**Selection of a crystal by maximum zone-centre phonon frequency without LO shift among crystals that contain thallium**

The task is to find which of 9 crystals that contain thallium has a maximum zone-centre phonon frequency without LO shift of 244 cm⁻¹, within 20 cm⁻¹. The maximum zone-centre phonon frequency without LO shift is calculated for one candidate at a time with MACE-MPA-0 in MACE 0.3.16. Values of mean nearest-neighbour distance for each candidate, from earlier calculations, are listed below.

```
candidate  structure  mean nearest-neighbour distance (Å)
ZnTl2SiS4       C2/m                               2.5053
GaTlTeSe        Fmmm                               2.7588
Sr2TlAgO4     P4/mmm                               2.2600
TlSe          I4/mcm                               2.9371
ErTlTeSe         R3m                               3.0641
TlCu7O4         C2/m                               1.9203
TlAuP2           R3m                               2.4754
Tl2BrCl       P4/mmm                               3.4339
TlAs2         P6/mmm                               3.0115
```

Earlier results show that maximum zone-centre phonon frequencies without LO shift of crystals that contain thallium mostly fall as their mean nearest-neighbour distances rise. The choice of candidates follows this.

ZnTl2SiS4 is calculated first and gives 369 cm⁻¹. The result exceeds the target. The next candidate has a larger mean nearest-neighbour distance: GaTlTeSe (2.7588 Å), which gives 233 cm⁻¹. This is the required crystal. The search is complete after two runs.